Using PBEsol in Quantum ESPRESSO, I searched for the biaxial strain in the (0001) plane at which La2ZnP2Te (P-6m2) has a minimum direct gap of 1.555 eV, within 0.004 eV. Structures came from an earlier relaxation with PBE. Settings other than -0.75, 0, +0.75 and +1.5 % could not be run, so only those values are covered.

A first run at +0.75 % yields 1.530 eV.

To see which way to go from a value that is too low, a second run at +1.5 % is needed. It gives 1.554 eV.

With that, the target is met within tolerance and no further runs are needed.